### Locating the pressure at which Rb2KNb3O9 (P3m1) attains a target refractive index at 589 nm

This study identifies, by calculation, the pressure required for the refractive index at 589 nm of Rb2KNb3O9 (P3m1) to equal 2.72 within 0.01. All runs use PBEsol as implemented in VASP 6.6.1. No settings other than 0, 3, 6 and 12 GPa were included in the calculations.

At 0 GPa, the first run returns 2.60. Because the first run, performed at the limiting setting, fell short of the target, the search is confined to one side, and 3 GPa is evaluated next, yielding 2.66. A linear estimate based on the last two runs places the target near 6.0 GPa. The closest setting available is 6 GPa, which yields 2.72. The result agrees with 2.72 to within the tolerance, so the search ends here, after three runs in total.